### Selecting from crystals that contain oxygen by density

The search covers 11 crystals that contain oxygen and looks for a density of 7.604 g/cm³, allowing 0.100 g/cm³. Candidates are calculated singly with SevenNet-l3i5+D3(BJ), using SevenNet 0.13.0.

The table below gives the mean atomic mass of each candidate, which is available before the search begins.

| candidate | mean atomic mass (u) |
|---|---|
| NaLiO (half-Heusler) | 15.3 |
| GdYSc2O6 (Pmn2_1) | 43.2 |
| Al2CO (Ima2) | 20.5 |
| Zr2HfTiO8 (Pmm2) | 44.7 |
| KCdCO3F (P-6m2) | 32.9 |
| SrZrO3 (R3m) | 45.4 |
| ZnInTlO4 (R3m) | 64.1 |
| LaYAl2O6 (P4/mmm) | 37.8 |
| ScTaO4 (I-4m2) | 48.3 |
| Sr2NbAlO6 (P4/mmm) | 39.1 |
| ZrO2 (P4_2/nmc) | 41.1 |

Earlier results for crystals that contain oxygen indicate that a higher mean atomic mass mostly goes with a higher density, and the workflow uses this to choose among the candidates.

1. Beginning with KCdCO3F, the workflow obtains a density of 3.818 g/cm³.
2. Since the result lies below the target, a crystal with a higher mean atomic mass is taken next: ZnInTlO4, at 64.1 u, which gives 7.628 g/cm³.

This crystal satisfies the target within the tolerance, which ends the search after two runs.